The question is which of 8 crystals of space group P6_3/mcm that contain silicon reaches a formation energy of -0.84 eV/atom, within 0.01 eV/atom. Candidates are calculated one after another using PBE in GPAW. Each candidate and its volume per atom, computed earlier:

| candidate | volume per atom (Å³) |
|---|---|
| Nb5Si3 | 16.3 |
| Ti3W2Si3 | 15.3 |
| Zr5Si3 | 19.2 |
| Ta5Si3 | 16.2 |
| Ti3V2Si3 | 14.5 |
| Hf5Si3 | 18.6 |
| Mn5Si3 | 12.4 |
| Ti5Si3 | 15.5 |

The choice follows earlier results for crystals of space group P6_3/mcm that contain silicon: those with a larger volume per atom mostly have a lower formation energy. The search begins with Hf5Si3, whose formation energy is -0.74 eV/atom. Since the value is too high, Zr5Si3 is tried next for its larger volume per atom of 19.2 Å³. It gives -0.84 eV/atom. This is the crystal sought, and the search ends.